This section follows a search through 10 crystals that contain tin for a band gap of 2.98 eV, with a tolerance of 0.10 eV, where each candidate was calculated in turn with LDA in Quantum ESPRESSO 7.5. The calculations start from structures that had already been relaxed with r2SCAN. The mean atomic mass, already known for each candidate, is listed in the following table.

| candidate | structure | mean atomic mass (u) |
|---|---|---|
| SiGeSnO6 | P1 | 35.0 |
| SrSn2PbO6 | P-6m2 | 62.8 |
| SnC | WC type | 65.4 |
| Zr5CuSn3 | P6_3/mcm | 97.3 |
| Si5SnN8 | Pm | 26.5 |
| Si2SnC3 | P6_3mc | 35.2 |
| Cs2SnBr3Cl3 | R3m | 81.2 |
| SnSiO4 | P2_1/c | 35.1 |
| HfSnPb2O6 | P4/mmm | 80.8 |
| Ni4Si3Sn | Pmm2 | 54.7 |

The choice of candidates was guided by a trend seen earlier for crystals that contain tin: where the mean atomic mass is higher, the band gap is mostly smaller.

The search begins with Zr5CuSn3, which gives a band gap of 0.00 eV. Since the result lies below the target, the next candidate has a lower mean atomic mass. It is Si2SnC3, at 35.2 u, and it gives 1.05 eV. To raise the value, the search moves to a lower mean atomic mass and takes SiGeSnO6 (35.0 u), which gives 2.93 eV. This is the crystal that was sought, and the search ends here.